How to pick, from crystals of space group R32 that contain oxygen, a crystal with a given band gap

Our question is which of 12 crystals of space group R32 that contain oxygen has a band gap of 4.98 eV, allowing a tolerance of 0.10 eV. We calculate the band gap with HSE06@PBE in GPAW 26.7.0, one candidate after another. The geometry of each crystal was taken from a previous relaxation, which used PBEsol as its method.

We already know the mean atomic mass for all candidates, and it is listed below.

```json
[
  {"candidate": "CaZrAl2O6", "mean atomic mass (u)": 28.1},
  {"candidate": "KBe2BO3F2", "mean atomic mass (u)": 17.1},
  {"candidate": "AlGa3O6", "mean atomic mass (u)": 33.2},
  {"candidate": "YAl2InO6", "mean atomic mass (u)": 35.4},
  {"candidate": "LaLu2YO6", "mean atomic mass (u)": 67.4},
  {"candidate": "Al3GaO6", "mean atomic mass (u)": 24.7},
  {"candidate": "KLiTa2O6", "mean atomic mass (u)": 50.4},
  {"candidate": "AlGaB2O6", "mean atomic mass (u)": 21.4},
  {"candidate": "SiO2", "mean atomic mass (u)": 20.0},
  {"candidate": "BaZrAl2O6", "mean atomic mass (u)": 37.9},
  {"candidate": "AlIn3O6", "mean atomic mass (u)": 46.7},
  {"candidate": "SrZrAl2O6", "mean atomic mass (u)": 32.9}
]
```

A helpful pattern comes from earlier results for crystals of space group R32 that contain oxygen: when the mean atomic mass is higher, the band gap is mostly smaller. We use this to decide where to look.

A first calculation for CaZrAl2O6 gives 5.69 eV.

To bring the value down toward the target, we pick a crystal with a higher mean atomic mass, namely YAl2InO6 with 35.4 u. It yields 3.95 eV.

Estimate by straight line: mean atomic mass ≈ 31.1 u. Next SrZrAl2O6 (32.9 u): 5.54 eV.

Since the result is too high, the next candidate should have a higher mean atomic mass. AlGa3O6, at 33.2 u, gives 5.04 eV.

Since this result falls within the tolerance, we have found the crystal that matches 4.98 eV, after four runs.